This search uses CHGNet 0.3.0 in the chgnet package to find the biaxial strain in the (11-20) plane at which Al3InP4 (P3m1) reaches a volume per atom of 22.284 Å³ within 0.020 Å³. The calculations can only be run at the following settings: 0, +1, +2 and +3 %.

To start, we try 0 %, which gives 21.898 Å³. The result so far is too low. Since stretching a crystal usually gives it more volume, the next setting should lie on the side that corrects this, so we ran +2 %, which gave 22.142 Å³. A linear estimate from the last two runs puts the target at roughly +3.2 %. The nearest setting available is +3 %, and the run there yields 22.273 Å³. The value is within the tolerance, which completes the search after three runs.